# Finding the biaxial strain in the (001) plane at which Si2GeO6 (C222) reaches a set strain normal to the plane

At which biaxial strain in the (001) plane does the strain normal to the plane of Si2GeO6 (C222) reach 1.432 %, within 0.300 %? We answer this with PET-OMAD-S+D3(BJ) calculations in UPET. Only the settings -2, -1, +1 and +2 % are available, so the search is limited to these values.

The first run, at +1 %, gives -1.266 %. The current value is too low. From physics, a crystal that is stretched in a plane usually gets thinner across it. That points us to -2 %, and the run gives 2.469 %. The linear estimate from the last two runs puts the target near -1.2 %. We run at -1 %, the closest setting available, and get 1.255 %. The value lies within the tolerance of the target, so no further runs are needed.

Below is the full list of runs, kept in the order in which they were done.

\begin{tabular}{lr}
\hline
strain (\%) & normal strain (\%) \\
\hline
1 & -1.266 \\
-2 & 2.469 \\
-1 & 1.255 \\
\hline
\end{tabular}